**Searching crystals that contain gallium for a given effective electron mass**

Among 11 crystals that contain gallium, one with an effective electron mass of 0.153 mₑ is sought, within 0.010 mₑ. The effective electron mass comes from PBEsol runs in the unnamed code, one candidate after the other. From earlier calculations, the minimum direct gap is known for every candidate:

| candidate | structure | minimum direct gap (eV) |
|---|---|---|
| ScAlGa2O6 | P-6m2 | 2.6 |
| HfZnGa2N4 | I-42m | 2.6 |
| AlGaInP3 | Cm | 1.6 |
| GaN | zinc blende | 1.7 |
| Ga2InP3 | I-4m2 | 1.1 |
| LiGaSnS4 | I-4 | 2.2 |
| Ga4SiSnO10 | Amm2 | 2.6 |
| AlGaInAs3 | C222_1 | 0.5 |
| AlGaInAs3 | Imm2 | 0.5 |
| AlGa7N8 | Cm | 2.1 |
| VGaC2 | Cm | 0.7 |

For crystals that contain gallium, earlier results link a larger minimum direct gap to a larger effective electron mass in most cases, which helps pick the next candidate. The first candidate is HfZnGa2N4, with an effective electron mass of 0.355 mₑ. The last result is too high. A smaller minimum direct gap points to LiGaSnS4 (2.2 eV), which gives 0.350 mₑ. Too high. Next comes GaN, with a smaller minimum direct gap of 1.7 eV. Result: 0.155 mₑ. The result lies within the tolerance, so this is the crystal being sought.